Goal: among 9 crystals of three elements, one with a band gap of 0.974 eV, within 0.100 eV. Candidates run one by one with HSEsol in VASP 6.6.1. Before these runs, each structure was relaxed with rev-vdW-DF2.

Each candidate with its known mean atomic mass:

| candidate | mean atomic mass (u) |
|---|---|
| MgSnS2 (P4mm) | 51.78 |
| Sn2SeS (Pmn2_1) | 87.11 |
| TiCrS4 (P2/m) | 38.02 |
| NiPS3 (C2/m) | 37.17 |
| AlSiS (R-3m) | 29.04 |
| Cu2SeS (P3m1) | 59.53 |
| WMo3Se8 (Pmm2) | 91.95 |
| Sn4Te7Se (P3m1) | 120.58 |
| AlB5N6 (Pm) | 13.76 |

In earlier results for crystals of three elements, the band gap is mostly smaller when the mean atomic mass is higher. This is used to pick candidates. AlB5N6 first: 3.419 eV. The result is too high, so Sn2SeS follows, its mean atomic mass higher at 87.11 u. Result 0.961 eV. This crystal meets the target of 0.974 eV within tolerance. Search ends.